A Debye temperature of 136 K, within 30 K, is sought among 15 crystals of space group Pm-3m, calculating the candidates one by one with optB88-vdW in CP2K 2026.2. Earlier calculations give the mean nearest-neighbour distance of each candidate, as listed in the table below.

| candidate | mean nearest-neighbour distance (Å) |
|---|---|
| CdPb3Se4 | 3.09 |
| Cd3PbSe4 | 2.95 |
| Rb4IBr3 | 3.51 |
| Na4ClF3 | 2.50 |
| LaB6 | 1.86 |
| CsRb3H4 | 3.04 |
| Cd4Te3S | 3.01 |
| Ti3AuC | 2.26 |
| SrB6 | 1.89 |
| BaB6 | 1.95 |
| Rb4I3Br | 3.62 |
| Cs3RbH4 | 3.13 |
| LaSc3As4 | 2.86 |
| La4PTe3 | 3.21 |
| SnPb3Te4 | 3.30 |

Earlier results for crystals of space group Pm-3m show that those with a larger mean nearest-neighbour distance mostly have a lower Debye temperature. The choice of candidate follows this rule. First, SrB6 is calculated, giving 856 K. Since the result is too high, Rb4IBr3 is taken next, with its larger mean nearest-neighbour distance of 3.51 Å. It gives 137 K. The result meets the target of 136 K within the tolerance, so this is the crystal sought.